**Strain along [110] under uniaxial stress as a means of setting the transverse strain of Ta3NbRu4 (I4/mmm)**

Calculations with r2SCAN in VASP are used to locate the strain along [110] under uniaxial stress at which the transverse strain of Ta3NbRu4 (I4/mmm) reaches -0.25 % to within 0.05 %. Runs are limited to -1.6, -0.8, +0.8 and +1.6 %, and no intermediate settings are available.

We begin at +1.6 %, which gives -0.45 %. Physically, a crystal that is stretched in one direction usually shrinks across it. As the value so far is too low, the next run was made with -0.8 %, which yields 0.23 %. The last two results define a straight line that meets the target at about +0.89 %. At +0.8 %, the nearest setting available, the value is -0.22 %. The deviation from the target is now within the tolerance. In all, three runs were made.